At which biaxial strain in its plane does the film height of TiSeS (single layer) reach 3.04 Å, within 0.01 Å? Calculations with LDA in VASP should answer this. Only a fixed set of settings can be run here: -2.4, -1.2, 0, +1.2 and +2.4 %.

A first run at 0 % comes out at 2.97 Å. That falls short of the target. A second run at -1.2 % should show the direction, and it gives 3.00 Å. The last two runs, joined by a straight line, point to about -2.8 %. So the next run is at -2.4 %, the nearest setting available, and it gives 3.04 Å. Good enough. The search is finished.